Search over pressure for AlCuAg2 (P4/mmm). Target minimum optical phonon frequency: 107 cm⁻¹ ± 1 cm⁻¹. Method PBEsol, program SIESTA. The grid of settings is fixed at 0, 4, 8 and 16 GPa, so every run has to use one of these.

Run 1: 0 GPa, result 102 cm⁻¹.

Starting at an end of the range gave a value that was too low. That leaves settings on one side only. The next run uses 8 GPa and gives 120 cm⁻¹.

Straight-line estimate: 2.2 GPa. Next run at 4 GPa, the nearest available, returns 107 cm⁻¹.

The target is met within tolerance after three runs. No further runs.